Which of the 13 crystals that contain chromium has a volume per atom of 10.6 Å³, within 0.4 Å³? To answer this, candidates were calculated one after another with PBEsol in GPAW.

The following table gives the known mean atomic mass of each candidate.

<table>
<tr><th>candidate</th><th>mean atomic mass (u)</th></tr>
<tr><td>TiCrCN (R3m)</td><td>31</td></tr>
<tr><td>ScCrF5 (Immm)</td><td>27</td></tr>
<tr><td>Cr4AlGaC2 (P-6m2)</td><td>41</td></tr>
<tr><td>Ti4NbCrN6 (P-3m1)</td><td>35</td></tr>
<tr><td>CrAs (NiAs type)</td><td>63</td></tr>
<tr><td>CrO2 (P4_2/mnm)</td><td>28</td></tr>
<tr><td>MnCrC2 (Amm2)</td><td>33</td></tr>
<tr><td>CrFeB2 (Pmc2_1)</td><td>32</td></tr>
<tr><td>NbCrN (P4/nmm)</td><td>53</td></tr>
<tr><td>Cr2O3 (R-3c)</td><td>30</td></tr>
<tr><td>Zn2CrFe (P4/mmm)</td><td>60</td></tr>
<tr><td>Rb2CrTlF6 (Fm-3m)</td><td>54</td></tr>
<tr><td>Cr2HgS4 (spinel)</td><td>62</td></tr>
</table>

Earlier data for crystals that contain chromium suggest that the mean atomic mass and the volume per atom vary together: where the mean atomic mass is higher, the volume per atom is mostly larger as well. The choice of candidates followed this pattern.

For the first candidate, Zn2CrFe, the calculation gave 12.8 Å³. To lower the value, a candidate with a lower mean atomic mass was selected. NbCrN, with 53 u, gave 10.9 Å³. As the value lies within the tolerance, this is the crystal sought, found after two runs.